# Adjustment of the strain along [0001] under uniaxial stress for a chosen lattice thermal conductivity at 300 K of AlBN2 (R3m)

At what strain along [0001] under uniaxial stress does the lattice thermal conductivity at 300 K of AlBN2 (R3m) come to 29.12 W/(m K), within 0.10 W/(m K)? Calculations with PBEsol in Quantum ESPRESSO 7.5 provide the answer. Only a fixed set of settings could be run, namely -1, -0.5, 0, +0.5 and +1 %.

My first calculation was made at 0 % and gave 30.67 W/(m K). Too high a value and no indication of direction led to a second run, at +0.5 %, which yielded 31.32 W/(m K). The last two runs, joined by a straight line, point to about -1.19 %. I therefore calculated at -1 % and obtained 29.19 W/(m K). Since this value lies within the tolerance, no further runs were needed, and the search took three runs in total.

The table below collects each of these runs in chronological order.

```
strain (%)	lattice thermal conductivity at 300 K (W/(m K))
0	30.67
0.5	31.32
-1	29.19
```